Among 12 crystals of three elements, which one has an effective electron mass of 0.395 mₑ, within 0.030 mₑ? Calculations with HSE06 in VASP 6.6.1 check one candidate at a time. Before these calculations, the structures were relaxed with PBEsol.

The band gap of every candidate is known from earlier calculations. Here they are.

```
candidate	structure	band gap (eV)
TiZnN2	I-42d	2.738
TiCdN2	I-42d	2.810
Al3AsP2	P3m1	2.043
LiHS	Pmc2_1	4.677
GaBN2	P3m1	4.785
ZnCd3S4	P-43m	2.420
Hg6TeS5	P31m	0.306
PbTiO3	Amm2	3.036
MgTiN2	I-42d	3.350
Al2AsP	Pmn2_1	2.329
KTlO	C2/m	1.851
Cd6TeS5	P31m	1.984
```

The rule for crystals of three elements is simple. A larger band gap mostly comes with a larger effective electron mass. So band gap guides the search.

First candidate: TiZnN2. Result: 0.659 mₑ. The value is too high. A smaller band gap should help, so we try KTlO (1.851 eV). It gives 0.394 mₑ. The result meets 0.395 mₑ. This is the crystal we sought, found after two runs.